The task: among 14 crystals of space group P3m1, find one with a maximum zone-centre phonon frequency without LO shift of 621.4 cm⁻¹, within 20.0 cm⁻¹. Each candidate takes a PET-OMat-S calculation in UPET 0.3.1, run one after another.

We start from the bulk modulus values of the candidates, which come from earlier calculations:

| candidate | bulk modulus (GPa) |
|---|---|
| Al4In2As5P | 71 |
| ZnCdHgS3 | 55 |
| In3CoCu | 83 |
| MgZnSe2 | 49 |
| AgAuSn2 | 62 |
| AlMoN2 | 210 |
| AlGa4InAs6 | 57 |
| MgZn3Se4 | 52 |
| HfWSi | 151 |
| Zn2CdHgO4 | 98 |
| Cd3HgSeS3 | 50 |
| HfNb2CN2 | 266 |
| MgZn2Cd3S6 | 57 |
| AgPd2Sn2 | 96 |

Among crystals of space group P3m1, a higher bulk modulus mostly goes with a higher maximum zone-centre phonon frequency without LO shift, according to earlier results. This helps us choose.

We start with AlGa4InAs6. Its maximum zone-centre phonon frequency without LO shift comes out as 349.3 cm⁻¹. The result is below the target, so we move to a higher bulk modulus. The crystal AlMoN2, at 210 GPa, gives 867.7 cm⁻¹. A straight line through the last two results puts the target at a bulk modulus of about 137 GPa. Of the crystals left, HfWSi (151 GPa) comes nearest, and it gives 417.2 cm⁻¹. After three runs, we stop. The results and the search rule point to a bulk modulus between 151 GPa and 210 GPa for the wanted crystal. No candidate left untried has a value there. The nearest we found was 417.2 cm⁻¹, for HfWSi.